We want to find the biaxial strain in the (0001) plane at which LaNi5 (P6/mmm) has an in-plane stress of 2.02 GPa, to within 0.20 GPa, using CHGNet 0.3.0 in the chgnet package. The calculations can only be carried out at -1, -0.5, +0.5 and +1 %, so the answer has to come from among these settings.

At +0.5 %, the first calculation yields 1.06 GPa. Our current value is too low. Physics points the way here: more stretching needs more tensile stress. Following that, we moved to +1 % and obtained 2.09 GPa. The result is within the tolerance, which completes the search after two runs. Between the runs, the value of 2.02 GPa would be hit exactly at around +0.966 %.